# Choosing one of the crystals of space group Imm2 by its transverse speed of sound

In this part I wanted to find out which of 9 crystals of space group Imm2 has a transverse speed of sound of 2.481 km/s, within 0.050 km/s. I calculated the transverse speed of sound for one candidate at a time with GFN1-xTB in tblite. For every candidate the mean atomic mass was known beforehand, as shown in the table.

\begin{tabular}{lr}
\hline
candidate & mean atomic mass (u) \\
\hline
SiGe7Sn2 & 77.4 \\
Ge7Sn3 & 86.5 \\
Ga2In3P5 & 63.9 \\
Ga3AsP2 & 57.7 \\
SiGe2Sn3 & 88.2 \\
Ga2InP3 & 57.9 \\
Al4GaAs5 & 55.2 \\
Al5AsP4 & 33.4 \\
Si5Sn & 43.2 \\
\hline
\end{tabular}

My choice was guided by a trend in earlier results for crystals of space group Imm2: those with a higher mean atomic mass mostly have a lower transverse speed of sound.

1. My first calculation was for Si5Sn, with a result of 3.588 km/s.
2. Since the result was above the target, I moved to a higher mean atomic mass and tried SiGe7Sn2 (77.4 u), which gave 2.494 km/s.

So this is the crystal I was searching for, and I stopped at this point.